For GaIn3N4 (C2/m), we search for the biaxial strain in the (001) plane that gives a density of 8.173 g/cm³, within 0.020 g/cm³, using PET-MAD-S 1.6 as implemented in UPET. We compute this quantity only at -1.6, -0.8, 0, +0.8 and +1.6 %.

Starting at +1.6 %, we obtain a value of 8.089 g/cm³. With the current value too low, we turn to 0 %, because stretching a crystal usually lowers its density. This run yields 8.252 g/cm³. Drawing a straight line through the two latest results places the target at about +0.78 %. At the nearest setting, +0.8 %, we find 8.170 g/cm³. The result meets the tolerance, and no further runs are needed.